# Tuning the density of CsSnBrCl2 (P4/mmm) by biaxial strain in the (001) plane

At which biaxial strain in the (001) plane does the density of CsSnBrCl2 (P4/mmm) come to 3.639 g/cm³? The answer is found by calculations with PBEsol in ABINIT 10.8.3. A deviation of up to 0.009 g/cm³ is accepted. Calculations are restricted to the settings 0, +1, +2 and +3 %.

Run one uses 0 %. It yields 3.769 g/cm³. The value so far is too high. Since stretching a crystal usually lowers its density, the next setting is taken from the side this points to. That setting is +1 %. It gives 3.706 g/cm³. A straight line through the last two runs reaches the target at about +2.1 %. The nearest available setting is +2 %. The run at +2 % gives 3.644 g/cm³. The target of 3.639 g/cm³ is reached within the tolerance. The search stops after three runs.